The volume per atom of Ti2GeC (P6_3/mmc) as a function of strain along [0001] under uniaxial stress

We want to find the strain along [0001] under uniaxial stress at which the volume per atom of Ti2GeC (P6_3/mmc) comes to 12.97 Å³, to within 0.01 Å³, and use PBEsol calculations in VASP 6.6.1 for this purpose. The calculations can only be run at the following settings: -1.5, -0.75, 0, +0.75 and +1.5 %.

At 0 %, the starting point, the result is 13.01 Å³.

As stretching a crystal usually gives it more volume, and the present value is too high, the search moves towards -1.5 %. With this setting we obtain 12.92 Å³.

Drawing a straight line through the last two results, we expect the target near -0.67 %. We run the closest available setting, -0.75 %, and obtain 12.97 Å³.

Since this lies within the tolerance, no further runs are needed. In total the search took three runs.

The following table summarises the runs made, keeping the order in which they were done.

```
strain (%),volume per atom (Å³)
0,13.01
-1.5,12.92
-0.75,12.97
```